The aim is to find, among 12 crystals of space group Pm that contain selenium, a crystal whose minimum direct gap is 1.130 eV, to within 0.060 eV. Candidates are calculated one after the other using r2SCAN in VASP.

Here are the candidates together with their mean nearest-neighbour distance, as found in earlier calculations.

| candidate | mean nearest-neighbour distance (Å) |
|---|---|
| Zr3TiSe2O6 | 2.10 |
| Al4SeS3 | 2.31 |
| MgZn3Se3S | 2.43 |
| Pb2TeSe | 3.10 |
| Zn3CdTe2Se2 | 2.53 |
| ZnHg3SeS3 | 2.47 |
| ZnCdSeS | 2.43 |
| Mg3Zn2Cd3Se8 | 2.53 |
| Cd4TeSe2S | 2.63 |
| Cd4TeSeS2 | 2.60 |
| Hg2Pb6Se5S3 | 2.74 |
| Mg2Zn2Se3S | 2.43 |

Earlier results for crystals of space group Pm that contain selenium show that those with a larger mean nearest-neighbour distance mostly have a smaller minimum direct gap, which helps guide the choice. The first candidate is Al4SeS3, and its minimum direct gap comes out as 2.109 eV. Since the result is above the target, a crystal with a larger mean nearest-neighbour distance comes next. Cd4TeSe2S, at 2.63 Å, gives 0.728 eV. Since the result is below the target, a crystal with a smaller mean nearest-neighbour distance comes next. Zn3CdTe2Se2, at 2.53 Å, gives 1.122 eV. This is the crystal that was being looked for, so the search ends here.